# Pressure as a means of setting the volume per atom of CoSi (P2_13)

The aim is to determine the pressure for which CoSi (P2_13) attains a volume per atom of 10.434 Å³, within a tolerance of 0.020 Å³. The calculations are carried out in VASP with r2SCAN. Calculations are available only at the following settings: 0, 2, 4, 6 and 8 GPa.

The first run, at 4 GPa, gives 10.363 Å³. So far the result is too low. It is known that pressure lowers the volume per atom. The search therefore moves to 0 GPa, which yields 10.526 Å³. From the last two runs, a linear estimate puts the target at about 2.3 GPa. Of the settings available, 2 GPa lies closest, and there the result is 10.442 Å³. This lies within the tolerance around the target of 10.434 Å³, and the search ends after three runs.